### Minimum direct gap across crystals that contain lead

We look for a crystal among 12 crystals that contain lead with a minimum direct gap of 0.7 eV. A deviation of up to 0.1 eV is accepted. Each candidate is calculated separately with VASP 6.6.1 at the vdW-DF-cx level. All calculations start from structures relaxed with PBEsol.

Each candidate comes with a known mean atomic mass, shown here.

| candidate | mean atomic mass (u) |
|---|---|
| HfTiPb2O6 (P4/mmm) | 73.7 |
| ZnPbSe2 (R3m) | 107.6 |
| CdPbTe2 (P3m1) | 143.7 |
| HfPbO3 (cubic perovskite) | 86.7 |
| CaPbSb4O12 (P-31m) | 51.5 |
| CaZr2PbO6 (P4/mmm) | 52.6 |
| Zr2SiPbO8 (I-4m2) | 45.5 |
| CdPbSe2 (P3m1) | 119.4 |
| CaZr3Pb2O9 (P4mm) | 58.1 |
| CdPbS2 (P3m1) | 95.9 |
| PbTe (rock salt) | 167.4 |
| CaTi2PbO6 (P4/mmm) | 43.9 |

The choice is guided by earlier results for crystals that contain lead. They show that a higher mean atomic mass mostly comes with a smaller minimum direct gap. The first candidate is CdPbTe2. Its minimum direct gap comes out as 1.3 eV. The result is above the target. The next candidate should have a higher mean atomic mass. We take PbTe, whose mean atomic mass is 167.4 u, and get 0.7 eV. This is the crystal the search was after. It took two runs to find it.